The search looks among 11 crystals of space group P-62m for one with an electronic permittivity of 2.490 ± 0.050. Candidates are calculated one by one with PBEsol in VASP. Earlier calculations give the minimum direct gap of each candidate, listed below.

```
candidate  minimum direct gap (eV)
Mg4AsBr5                      1.91
RbO                           2.02
Mg4AsCl5                      2.48
Sr2H3NO6                      3.21
KO                            2.23
BaF2                          6.35
NaS                           1.72
Ca2H3NO6                      3.31
SrF2                          6.77
NaO                           2.27
Mg2SnF6                       4.08
```

Earlier results for crystals of space group P-62m show that those with a larger minimum direct gap mostly have a lower electronic permittivity. This guides the choice of candidates.

For BaF2, the first candidate, the electronic permittivity comes out at 2.646. Above target, so the search moves to SrF2, with a larger minimum direct gap (6.77 eV), and obtains 2.470. The search therefore ends: this is the crystal sought.